## A search over point defects in crystals that contain arsenic for a chosen change in volume per atom

Our goal is a crystal with a change in volume per atom of -0.421 %, within 0.040 %, among 12 point defects in crystals that contain arsenic. With PBE in GPAW, we calculate one candidate at a time until we find one. Earlier calculations already give the distance to the site's neighbours for each candidate, as listed in the following table.

<table>
<tr><th>candidate</th><th>crystal structure</th><th>defect</th><th>mean distance to neighbours (Å)</th></tr>
<tr><td>AlAs</td><td>zinc blende</td><td>6.25% Zn</td><td>2.4760</td></tr>
<tr><td>In4AsP3</td><td>R3m</td><td>Sb-doped, cell of 32 atoms</td><td>2.7635</td></tr>
<tr><td>Al2GaInSb2As2</td><td>Pm</td><td>Pb-doped, +1.2% biaxial strain in the (001) plane, cell of 32 atoms</td><td>2.8864</td></tr>
<tr><td>AlIn2As2P</td><td>Cm</td><td>25% Si</td><td>2.5478</td></tr>
<tr><td>Al3Ga4As7</td><td>Cm</td><td>Si-doped, cell of 28 atoms</td><td>2.4492</td></tr>
<tr><td>Al2AsP</td><td>P-4m2</td><td>25% S</td><td>2.4655</td></tr>
<tr><td>Al8As5P3</td><td>Cm</td><td>Se-doped, cell of 32 atoms</td><td>2.5570</td></tr>
<tr><td>In4As3P</td><td>P-42m</td><td>8.33% S, +1.6% biaxial strain in the (001) plane</td><td>2.7037</td></tr>
<tr><td>Ga6BiAs5</td><td>Cm</td><td>Ge-doped, cell of 36 atoms</td><td>2.5238</td></tr>
<tr><td>In2AsP</td><td>P3m1</td><td>Sn-doped, cell of 36 atoms</td><td>2.6530</td></tr>
<tr><td>Al2GaIn2As5</td><td>R3m</td><td>Si-doped, cell of 30 atoms</td><td>2.5238</td></tr>
<tr><td>Al3Ga3SbAs5</td><td>P3m1</td><td>11.1% Ge</td><td>2.6037</td></tr>
</table>

The choice of candidates is guided by earlier results for point defects in crystals that contain arsenic, in which a larger distance to the site's neighbours mostly comes with a larger change in volume per atom. We start with Si-doped Al2GaIn2As5, whose change in volume per atom comes out as -0.251 %. Since we are above the target, the next candidate should have a smaller distance to the site's neighbours. We choose Al2AsP with 25% S, whose distance to the site's neighbours is 2.4655 Å, and get -0.436 %. This crystal is therefore the one we were looking for, and the search ends here.